## The pressure at which ZnO (wurtzite) attains a given phonon-limited electron mobility at 300 K

The pressure is sought at which ZnO (wurtzite) has a phonon-limited electron mobility at 300 K of 302 cm²/(V s), within 6 cm²/(V s), using calculations with PBEsol in Quantum ESPRESSO. Mobilities combine HSE06 bands (VASP) with GGA electron–phonon couplings (Quantum ESPRESSO). Runs could be performed at 0, 4, 8 and 12 GPa and at no other settings.

The initial run at 8 GPa yields 257 cm²/(V s).

The value is too low, but one run cannot show the direction. A second run at 0 GPa gives 317 cm²/(V s).

Since the target falls between the results at 0 GPa and 8 GPa, the next run is at 4 GPa, which gives 286 cm²/(V s).

Between the neighbouring settings 0 GPa and 4 GPa the value passes through the target of 302 cm²/(V s), but neither result is within the tolerance. Of the two, 0 GPa comes closest, with 317 cm²/(V s). Interpolating linearly, the target would be reached near 1.9 GPa.

Each run described above appears in the table below, in the order carried out.

```
pressure (GPa)  electron mobility at 300 K (cm²/(V s))
8                                                  257
0                                                  317
4                                                  286
```